## ZrS2 (single layer): finding the share of S replaced by Se that gives the wanted ionisation energy

For ZrS2 (single layer), which share of S replaced by Se gives an ionisation energy of 6.303 eV? A result within 0.070 eV counts. We find out with PBEsol in GPAW 26.7.0. The crystal structures were relaxed beforehand with a different method, PBE. Only a fixed set of settings can be run: 0, 25, 50, 75 and 100 %.

At 100 %, the first run gives 5.574 eV.

Since the first setting was at the end of the list and gave a value that is too low, the remaining settings all lie on one side. We take 75 %. The result is 5.704 eV.

Right direction, not far enough. We continue to 50 % and get 5.840 eV.

That step went the right way, but not far enough. The next run is at 25 %, further on. It gives 6.070 eV.

We moved in the right direction but fell short. So we go on to 0 %. It gives 6.439 eV.

So no setting hits the target. The target, 6.303 eV, falls between the results for 0 % and 25 %, two neighbouring settings, but both miss by more than the tolerance. The best we have is 0 %, which gives 6.439 eV. A straight line between the two results would reach the target near 9 %.

Below is a list of every run just described, kept in the order they were carried out.

```
share replaced (%)  ionisation energy (eV)
100                                  5.574
75                                   5.704
50                                   5.840
25                                   6.070
0                                    6.439
```